The band gap of TiWO5 (I4mm) is to be brought to 0.761 eV, within 0.005 eV, by choosing the pressure. PW91 calculations in GPAW 26.7.0 are used. The crystal structures had been relaxed with LDA before these calculations. The possible settings are 0, 1.5, 3 and 6 GPa. Values between them were not calculated.

The first run, at 6 GPa, gives 0.860 eV. A result that is too high at an extreme setting leaves settings on one side only. The search therefore continued with 3 GPa. This run gave 0.808 eV. By a linear estimate, the target lies at about 0.3 GPa. The run is made at 0 GPa, the nearest possible setting. It yields 0.760 eV. This is close enough to the target. The search took three runs in all.